The aim was a density of states near the Fermi level of 0.543 states/eV per atom for NbWS4 (sheet), within 0.006 states/eV per atom, by varying the share of S replaced by P. Calculations used PBE in CP2K 2026.2. Only 0, 4.17, 6.25 and 12.5 % are available as settings for the runs.

A first calculation at 0 % yields 0.428 states/eV per atom. An extreme setting was tried first. It gave a value that was too low, which left settings on one side only. The second run, with 6.25 %, gave 0.494 states/eV per atom. A straight line through the last two runs points to about 10.9 %. The run at 12.5 %, the nearest setting, gives 0.542 states/eV per atom. This meets the target within the tolerance. The search required three runs.